Finding the biaxial strain in the (11-20) plane at which La2O3 (P-3m1) reaches a target strain normal to the plane

In this protocol the biaxial strain in the (11-20) plane is varied until the strain normal to the plane of La2O3 (P-3m1), calculated with LDA in CP2K 2026.2, matches 2.140 % within 0.200 %. Runs are available at -2, -1, +1 and +2 % and at no other setting.

A first calculation at -1 % gives a value of 0.997 %. As the current result is too low and a crystal that is stretched in a plane usually gets thinner across it, the search continues on the side this indicates, with -2 %. That run gives 2.050 %. The search thus ends at -2 %, where the value of 2.050 % agrees with the target within the tolerance. It took two runs.